Calculations with SCAN in VASP 6.6.1 serve to find the pressure that brings the volume per atom of Hf2TiNb2C5 (I4mm) to 11.25 Å³, to within 0.02 Å³. Calculations are available only at 0, 2, 4, 6 and 8 GPa, so the answer must be chosen from these settings.

A first calculation at 0 GPa yields 11.42 Å³. Because pressure lowers the volume per atom, a value that is too high calls for a move to 4 GPa. That setting gives 11.26 Å³. The result is within the tolerance, which ends the search after two runs.